**Reaching a chosen ionisation energy in Al4GaAs5 (I-4) by adjusting thickness of a film with (100) faces**

Calculations with PBE in GPAW 26.7.0 are used to determine the thickness of a film with (100) faces at which the ionisation energy of Al4GaAs5 (I-4) comes to 4.791 eV, within a tolerance of 0.010 eV. It should be kept in mind that the geometries come from a prior relaxation with PBEsol. Runs can be made at 4.5, 9, 13.5 and 18 Å, but not at values in between or beyond these.

Starting at 18 Å, we obtain 4.845 eV.

An extreme setting was used for the first run, and the value it produced is too high. This leaves settings on one side only, and the natural next step is 9 Å. That run gives 4.788 eV. This meets the target of 4.791 eV within the tolerance, and so the search is finished.